The search looked for a band gap of 1.141 eV, within 0.100 eV, among 12 crystals of space group Cm. Each candidate was calculated in turn in CP2K at the PBE level. The mean atomic mass was already known for each candidate and is listed below.

| candidate | mean atomic mass (u) |
|---|---|
| CaMg2CdS4 | 41.2 |
| Ta2Nb2AsP3 | 89.4 |
| Cd2SeS | 84.0 |
| LuAlGaInO6 | 48.2 |
| Sc2TiSiO7 | 25.3 |
| Ga8As7P | 69.6 |
| GePb4Te2Se3 | 139.4 |
| AlGa3In2P6 | 54.3 |
| TaW2Mo2 | 148.1 |
| ScAl4InN6 | 29.3 |
| InAgSn | 113.8 |
| Si11Ge | 31.8 |

The search was guided by a trend seen earlier for crystals of space group Cm: where the mean atomic mass was higher, the band gap was mostly smaller.

The calculation for Sc2TiSiO7, the starting candidate, gave 3.959 eV.

To bring the value down, InAgSn was calculated next, its mean atomic mass being 113.8 u and thus higher. The result was 0.000 eV.

A straight line through the last two results put the target at a mean atomic mass of about 88.3 u. Of the remaining candidates, Ta2Nb2AsP3 came nearest, at 89.4 u, and it gave 0.000 eV.

To raise the value, AlGa3In2P6 was calculated next, its mean atomic mass being 54.3 u and thus lower. The result was 0.952 eV.

The straight line through the last two points reached the target at a mean atomic mass near 47.3 u. The next candidate was therefore LuAlGaInO6, whose mean atomic mass is 48.2 u. It gave 1.965 eV.

The search stopped at this point. Its guiding rule, applied to the results obtained so far, pointed to a mean atomic mass between 48.2 u and 54.3 u. No untried candidate had a mean atomic mass in that interval. The nearest value found was 0.952 eV, for AlGa3In2P6.